**Which pressure brings Sb2TeSe2 (R-3m) to the wanted lattice parameter a**

You wanted to know at which pressure Sb2TeSe2 (R-3m) has a lattice parameter a of 4.158 Å, to within 0.002 Å. I ran optB88-vdW in VASP 6.6.1 at several settings to find out. Only 0, 0.5, 1 and 2 GPa are available as settings for these runs.

Starting at 0 GPa, the calculation gave 4.181 Å.

With the current value too high, and given that pressure usually shortens the lattice parameters, the sensible next step was 1 GPa. It produced 4.158 Å.

With that, the target of 4.158 Å is met within the tolerance, and the search is done.